A survey of crystals that contain scandium for a prescribed minimum direct gap

Which of 17 crystals that contain scandium has a minimum direct gap of 4.61 eV, to within 0.20 eV? To answer this, the minimum direct gap is calculated with WC in SIESTA 5.4.2 for one candidate at a time.

For each candidate, the mean nearest-neighbour distance has been determined in earlier calculations. These values are collected below.

<table>
<tr><th>candidate</th><th>structure</th><th>mean nearest-neighbour distance (Å)</th></tr>
<tr><td>ScInO3</td><td>R-3</td><td>2.08</td></tr>
<tr><td>Ba2ScTaO6</td><td>Fm-3m</td><td>2.19</td></tr>
<tr><td>La2ScAlO6</td><td>C2/m</td><td>2.03</td></tr>
<tr><td>ScAl3N4</td><td>Pm-3m</td><td>2.10</td></tr>
<tr><td>Sc2SiGeO7</td><td>Cm</td><td>1.76</td></tr>
<tr><td>LuScO3</td><td>I4/mcm</td><td>2.14</td></tr>
<tr><td>NaLiSc2O4</td><td>C2/m</td><td>2.15</td></tr>
<tr><td>Na2ScTe2F</td><td>Cmmm</td><td>2.59</td></tr>
<tr><td>LaScAl2O6</td><td>Imm2</td><td>1.96</td></tr>
<tr><td>ScAl2InO6</td><td>Cm</td><td>1.93</td></tr>
<tr><td>Sc3InN4</td><td>Pm-3m</td><td>2.27</td></tr>
<tr><td>CuScO2</td><td>R-3m</td><td>1.90</td></tr>
<tr><td>ScInN2</td><td>R3m</td><td>2.11</td></tr>
<tr><td>ScAlO3</td><td>R-3</td><td>1.93</td></tr>
<tr><td>ScAlCu2O4</td><td>P-3m1</td><td>1.89</td></tr>
<tr><td>ScInO3</td><td>P6_3/mmc</td><td>2.08</td></tr>
<tr><td>ScGa2InSe6</td><td>R3</td><td>2.60</td></tr>
</table>

Earlier results for crystals that contain scandium show that those with a larger mean nearest-neighbour distance mostly have a smaller minimum direct gap, and this guides the choice of candidates.

For NaLiSc2O4, the first candidate, the calculation yields 4.09 eV.

Since the value falls short of the target, the next candidate should have a smaller mean nearest-neighbour distance. The choice falls on ScInO3 (R-3) (2.08 Å), which gives 3.20 eV.

With ScInO3 (R-3), the result moves away from the target, in contrast to what the rule of thumb suggests. Since the mean nearest-neighbour distance is clearly not decisive by itself, the search is continued. To raise the result, the search moves to a smaller mean nearest-neighbour distance, selecting ScAlCu2O4 (1.89 Å). The value obtained is 2.33 eV.

Against the expected tendency, ScAlCu2O4 lies further from the target than before. The mean nearest-neighbour distance evidently does not determine the outcome on its own, and the search proceeds. Being too low, this value points to a crystal with a smaller mean nearest-neighbour distance. Sc2SiGeO7, with 1.76 Å, is calculated next and gives 4.63 eV.

This crystal is therefore the one sought, and the search ends.